**Finding the biaxial strain in the (010) plane that gives ZrO2 (P2_1/c) the wanted volume per atom**

For ZrO2 (P2_1/c), we search for the biaxial strain in the (010) plane that gives a volume per atom of 11.957 Å³ within 0.010 Å³, calculating each setting with PBE in VASP 6.6.1. Keep in mind that calculations are available only at -1.5, -1, -0.5 and 0 %, so the answer has to be one of these settings.

The first run, at −1 %, gives 11.893 Å³. So far the result is too low. Recall that stretching a crystal usually gives it more volume. Following that, we try 0 % next and obtain 12.034 Å³. From the last two runs, a linear estimate gives roughly −0.55 %. The closest available choice is −0.5 %, where we find 11.964 Å³. That is within the tolerance, which ends the search after three runs.